## A search for a set bulk modulus across crystals that contain carbon

Goal: pick, from 16 crystals that contain carbon, a crystal with a bulk modulus of 287 GPa within 10 GPa. The bulk modulus comes from LDA runs in GPAW, one candidate at a time. The table below lists the formation energy of each candidate from earlier calculations.

```
candidate          formation energy (eV/atom)
HfNb3C4 (Pm-3m)                        -0.749
TaC (rock salt)                        -0.692
GeSiC2 (P-4m2)                          0.072
HfTaC2 (P-3m1)                         -0.400
Sc3InC (Pm-3m)                         -0.766
TiC (zinc blende)                      -0.120
Si4Ge3C (P-43m)                         0.213
HfTaC2 (P4/mmm)                        -0.872
Ta3InC (Pm-3m)                         -0.072
SiSn3C4 (P-43m)                         0.564
Ge3C (P-4m2)                            0.539
TiTaCN (P4/mmm)                        -1.372
HfC (zinc blende)                      -0.257
V2CO (R-3m)                            -1.380
Si2Ge2SnC (P3m1)                        0.282
VC (rock salt)                         -0.520
```

Among crystals that contain carbon, those with a higher formation energy mostly have a lower bulk modulus, according to earlier results. We use this to choose the next candidate. The first calculation, for Si2Ge2SnC, returns a bulk modulus of 98 GPa. The result falls short of the target. We move to a lower formation energy and take HfTaC2 (P4/mmm) (-0.872 eV/atom), which yields 314 GPa. From the last two results, a linear estimate gives a formation energy of about -0.728 eV/atom. The closest candidate left is HfNb3C4 (-0.749 eV/atom), which gives 318 GPa. HfNb3C4 breaks the rule of thumb and moves the value away from the target. Other factors besides formation energy clearly matter, so the search proceeds. To bring the value down, we pick a crystal with a higher formation energy, VC at -0.520 eV/atom. It gives 343 GPa. The value for VC goes the wrong way despite its formation energy. The rule of thumb has limits, and the search carries on. To bring the value down, we pick a crystal with a higher formation energy, TiC at -0.120 eV/atom. It gives 183 GPa. The linear estimate from the last two results points to a formation energy near -0.380 eV/atom. We take HfTaC2 (P-3m1) (-0.400 eV/atom), the nearest of those left, and get 282 GPa. That result matches the target within the tolerance, and this crystal is the one the search looks for.